Target: a density of states at the Fermi level of 0.38 states/eV per atom for TiN (rock salt), within 0.01 states/eV per atom. The thickness of a film with (110) faces is varied. Runs use PBEsol in Quantum ESPRESSO. Runs are available only at 4.5, 5.9, 7.4 and 8.9 Å.

The first run is at 4.5 Å. It gives 0.56 states/eV per atom. Since the first value was too high and came from an end setting, the search can only move one way. It moves to 5.9 Å, which gives 0.46 states/eV per atom. The last step moved toward the target but stopped short. A run further on, at 7.4 Å, gives 0.44 states/eV per atom. The value moved the right way, not far enough. Going on to 8.9 Å gives 0.37 states/eV per atom. 0.37 states/eV per atom at 8.9 Å is close enough to 0.38 states/eV per atom. The search ends after four runs.

Each run from the text above is listed here in the order it was done.

```
thickness (Å)	DOS at the Fermi level (states/eV per atom)
4.5	0.56
5.9	0.46
7.4	0.44
8.9	0.37
```